### Adjusting pressure to reach a target volume per atom for BaAl2SnO6 (P4/mmm)

At which pressure does the volume per atom of BaAl2SnO6 (P4/mmm) reach 10.26 Å³, within 0.03 Å³? I answer this with r2SCAN calculations in VASP. The workflow only runs at a fixed set of settings, so I can choose among 0, 4, 8 and 12 GPa and no other values.

Starting at 0 GPa, I get 10.66 Å³. So far the result has been too high. Pressure lowers the volume per atom, which is why I chose 4 GPa for the next run. The result was 10.45 Å³. Drawing a straight line through the last two points, I expect the target at about 7.6 GPa. The run at 8 GPa, the nearest setting, gives 10.25 Å³. With that, the target is met and no further runs are needed.